## ZnSe (zinc blende): finding the right pressure for a target lattice parameter a

At which pressure does the lattice parameter a of ZnSe (zinc blende) come to 5.6237 Å, give or take 0.0030 Å? We answer this with r2SCAN+D3(BJ) runs in VASP. The available settings are limited to 0, 0.5, 1 and 2 GPa, and the answer must be sought among these.

We started at 2 GPa and got 5.5856 Å.

With the value too low and knowing that pressure usually shortens the lattice parameters, we step over to 1 GPa. That run gives 5.6105 Å.

Drawing a straight line through the last two points puts the target near 0.47 GPa. So next is 0.5 GPa: 5.6236 Å.

Close enough to 5.6237 Å, so we're done.

To keep track, the runs just described are listed here in the order they were made.

| pressure (GPa) | a (Å) |
|---|---|
| 2 | 5.5856 |
| 1 | 5.6105 |
| 0.5 | 5.6236 |